To locate the pressure giving a lattice parameter a of 6.9746 Å (within 0.0040 Å) for Cd4TeSeS2 (Pm), a series of PBEsol calculations was run in VASP. The grid of settings comprised 0, 0.5, 1, 1.5 and 2 GPa only.

A first calculation was made at 0.5 GPa and gave 6.9913 Å.

The result was too high. It is known that pressure usually shortens the lattice parameters. The search therefore moved to 1.5 GPa, and this run gave 6.9535 Å.

From the last two points, a linear estimate put the target at roughly 0.94 GPa. The closest setting, 1 GPa, was used next and gave 6.9722 Å.

The result met the target of 6.9746 Å within the tolerance, so no further runs were made.